We look among 14 crystals that contain aluminium for an estimated Vickers hardness of 5.23 GPa within 0.40 GPa, calculating one candidate after another with PBEsol in the unnamed code. From earlier calculations, the candidates have the following bulk moduli.

| candidate | structure | bulk modulus (GPa) |
|---|---|---|
| AlGaInP3 | Cm | 79.01 |
| Al3P2N | Cmc2_1 | 114.22 |
| AlIn3N4 | R3m | 147.35 |
| AlGa3InP5 | R3m | 80.49 |
| AlGa3Sb3P | Pmm2 | 58.40 |
| GaAlSb2 | I-42d | 52.86 |
| GaAlSb2 | P3m1 | 52.70 |
| AlGa3As2P2 | Pm | 77.56 |
| Al2GaB5N8 | Pm | 275.69 |
| AlGaInAsP2 | Cm | 73.48 |
| Al5AsN4 | I-4 | 159.68 |
| Al3GaIn2N6 | P1 | 176.25 |
| AlInP2 | P3m1 | 75.72 |
| Al2Ga2InN5 | Imm2 | 180.95 |

Among crystals that contain aluminium, a higher bulk modulus has mostly gone with a higher estimated Vickers hardness in earlier results, and the choice follows this.

First: AlIn3N4, giving 9.06 GPa. Too high. Next is Al3P2N, whose bulk modulus is lower (114.22 GPa). Result: 8.53 GPa. The result is too high. AlGa3As2P2, with the lower bulk modulus of 77.56 GPa, follows and gives 7.00 GPa. Above the target, so a lower bulk modulus is needed: GaAlSb2 (I-42d), at 52.86 GPa, gives 4.55 GPa. By a straight line through the last two results, the target lies at a bulk modulus of about 59.72 GPa, so AlGa3Sb3P (58.40 GPa) is next: 5.08 GPa. This is the crystal sought. The search took five runs.